Picking a crystal by its mean nearest-neighbour distance from crystals of two elements

Among 8 crystals of two elements, we want one whose mean nearest-neighbour distance comes to 2.5671 Å, within 0.0300 Å. The calculations use PBE+SOC in the unnamed code, one candidate at a time.

Before we start, the table shows the known mean atomic mass of every candidate.

```
candidate        mean atomic mass (u)
ZrSi2 (I4/mmm)                     49
WN (wurtzite)                      99
TaW (Cmmm)                        182
YbS (rock salt)                   103
NbW (CsCl type)                   138
ScN (rock salt)                    29
AlN (wurtzite)                     20
SiGe (I-4m2)                       50
```

Earlier results tell us something useful about crystals of two elements: when the mean atomic mass is higher, the mean nearest-neighbour distance is mostly larger as well. This guides which candidate we pick.

Our first candidate, NbW, gives 2.8056 Å.

Since the result is too high, the next candidate should have a lower mean atomic mass. We take YbS (103 u) and get 2.7757 Å.

To bring the value down, we go to a crystal with a lower mean atomic mass: SiGe, at 50 u. This gives 2.5876 Å.

This crystal matches the target of 2.5671 Å, so we are done after three runs.